Our task is to find, among 14 crystals of space group R3m, a crystal whose maximum zone-centre phonon frequency without LO shift is 589 cm⁻¹, within 20 cm⁻¹. Each candidate is calculated in turn with MACE-MPA-0, using MACE 0.3.16. The mean nearest-neighbour distance of each candidate is known from earlier calculations and is listed below.

\begin{tabular}{lr}
\hline
candidate & mean nearest-neighbour distance (Å) \\
\hline
Na2Nb2Te3O3 & 2.4979 \\
ZnPbSeS & 2.5431 \\
GeSnTeSe & 2.8528 \\
Ni2Pd2Pt3 & 2.6534 \\
Sc3AlInN5 & 2.2176 \\
AlGa2In2P5 & 2.4224 \\
GaIn3Au3Sb & 2.8427 \\
AlBSb2 & 2.3877 \\
Al2GaIn4As7 & 2.5565 \\
Al2CS & 2.0360 \\
Mg2Zn2HgO5 & 2.0181 \\
CaRu2PbO6 & 2.0924 \\
Y2Sc2GaN5 & 2.2953 \\
BSbN2 & 1.7358 \\
\hline
\end{tabular}

We let earlier results for crystals of space group R3m guide the choice. In those, a larger mean nearest-neighbour distance mostly came with a lower maximum zone-centre phonon frequency without LO shift. Starting with BSbN2, we obtain 848 cm⁻¹. This is too high, so we turn to a crystal with a larger mean nearest-neighbour distance: CaRu2PbO6, whose mean nearest-neighbour distance is 2.0924 Å. It gives 639 cm⁻¹. The last two results, joined by a straight line, reach the target at a mean nearest-neighbour distance of roughly 2.1777 Å. Sc3AlInN5, with 2.2176 Å, is the nearest candidate left, and its result is 647 cm⁻¹. For Sc3AlInN5, the result went the wrong way despite the rule of thumb. Clearly the mean nearest-neighbour distance does not decide everything, and the search goes on. Since we are above the target, we choose a crystal with a larger mean nearest-neighbour distance. Y2Sc2GaN5, at 2.2953 Å, gives 593 cm⁻¹. This crystal meets the requirement, which completes the search.